For BaGeO3 (cubic perovskite), the pressure is adjusted until the calculated volume per atom lies within 0.03 Å³ of 11.66 Å³. All runs use PBEsol in VASP. Only the settings 0, 2, 4 and 8 GPa can be computed.

At 0 GPa the calculation yields 11.95 Å³. The setting 4 GPa is chosen next, since the value so far is too high and pressure lowers the volume per atom. The calculation at 4 GPa gives 11.68 Å³. The tolerance is met, and no further runs are needed. The search took two runs.